Search for a prescribed change in volume per atom among hafnium-doped crystals

The target is a change in volume per atom of −2.526 % within 0.200 %. Candidates are 13 hafnium-doped crystals, calculated successively with PBEsol in the unnamed plane-wave code.

From earlier calculations, the candidates have the following distances to the site's neighbours:

```
candidate    crystal structure                      defect  mean distance to neighbours (Å)
SbAs3Te3Se3                 P1  Hf-doped, cell of 30 atoms                             2.78
TaW2Si6                   C2/m  Hf-doped, cell of 45 atoms                             2.68
Ta3Nb2VC3                 P3m1  Hf-doped, cell of 36 atoms                             2.23
La2Zn17                   R-3m  Hf-doped, cell of 38 atoms                             3.21
TaP                     I4_1md  Hf-doped, cell of 36 atoms                             2.55
ZrPdAs                   P-62m  Hf-doped, cell of 27 atoms                             2.92
ScNi2              cubic Laves  Hf-doped, cell of 24 atoms                             2.85
Lu4Sb3P                  Pm-3m  Hf-doped, cell of 32 atoms                             2.88
Ti3Ta3Al2C4               P3m1  Hf-doped, cell of 48 atoms                             2.18
BaMg2Zn2Si3              P-4m2  Hf-doped, cell of 32 atoms                             3.27
Ba5Ga5Sn                 P-6m2  Hf-doped, cell of 33 atoms                             3.31
Zr3TaC4                  Pm-3m  Hf-doped, cell of 32 atoms                             2.29
TiO2                      Pnma  Hf-doped, cell of 24 atoms                             2.06
```

Guided by earlier results, in which hafnium-doped crystals with a larger distance to the site's neighbours mostly show a smaller change in volume per atom, the search proceeds accordingly.

Hf-doped TiO2 is tried first, with a change in volume per atom of 3.283 %.

Too high. A larger distance to the site's neighbours is needed, so Hf-doped Ba5Ga5Sn (distance to the site's neighbours 3.31 Å) is calculated, giving −3.514 %.

A linear estimate places the target near a distance to the site's neighbours of 3.13 Å. The closest remaining candidate, Hf-doped La2Zn17 at 3.21 Å, yields −2.544 %.

The search stops here: this is the crystal sought.